### Candidate search for a given ionisation energy among films that contain strontium

11 films that contain strontium are candidates. Goal: ionisation energy 5.11 eV within 0.10 eV. The ionisation energy of each is computed in turn with r2SCAN in the unnamed plane-wave code. The table below lists the band gap of every candidate, taken from earlier calculations.

| candidate | crystal structure | film | band gap (eV) |
|---|---|---|---|
| SrBi2O6(11-20) | P-31m | 8.4 Å | 1.248 |
| SrCu2O3(100) | Cmmm | 7.8 Å | 0.148 |
| Sr2HfSnO6(100) | I4/m | 5.8 Å | 3.554 |
| SrCa2F6(10-10) | P-3m1 | 10.2 Å | 6.557 |
| Sr2TaGaO6(100) | I4/m | 5.5 Å | 3.907 |
| SrCaZn4P4(010) | C2/m | 6.0 Å | 1.095 |
| SrCl2(110) | fluorite | 12.2 Å | 5.292 |
| SrMoO4(001) | I4_1/a | 6.1 Å | 4.267 |
| Sr3SiO(001) | Pnma | 10.6 Å | 0.293 |
| Sr2TiO4(100) | I4/mmm | 5.8 Å | 2.281 |
| SrCoGe2O6(001) | C2/c | 7.9 Å | 1.801 |

The choice relies on earlier results for films that contain strontium: where the band gap is larger, the ionisation energy is mostly higher.

Candidate 1, Sr3SiO(001): ionisation energy 1.90 eV.

Below target. Sr2TaGaO6(100), whose band gap is larger at 3.907 eV, gives 5.11 eV.

With a target of 5.11 eV, this crystal meets the criterion, and no further crystals are needed.